Target: a band gap of 0.800 eV, with a tolerance of 0.200 eV. Candidates: 10 crystals of space group P-4m2. Each is calculated in turn with G0W0@PBEsol in VASP. These calculations start from structures that had already been relaxed with PBEsol. The mean atomic masses of all candidates are available beforehand and listed here:

```
candidate  mean atomic mass (u)
YNbO4                     40.97
ZnPbS2                    84.17
ZrHfSe4                   97.60
MgZnS2                    38.45
ZrHfO4                    55.62
NbAlO4                    30.65
Ga4AsP3                   55.84
ZrHfS4                    66.33
Zr3HfO8                   48.35
ZrHfTi2O8                 41.12
```

We choose candidates with one rule in mind: in earlier results for crystals of space group P-4m2, those with a higher mean atomic mass mostly had a smaller band gap.

The first candidate is ZrHfS4, with a band gap of 1.340 eV. That result is too high, so a crystal with a higher mean atomic mass comes next: ZnPbS2, whose mean atomic mass is 84.17 u. It gives 1.235 eV. The value is above the target. A higher mean atomic mass is therefore sought, and ZrHfSe4 (97.60 u) is calculated next, giving 0.669 eV. The value is within the tolerance, so the search ends with this crystal after three runs.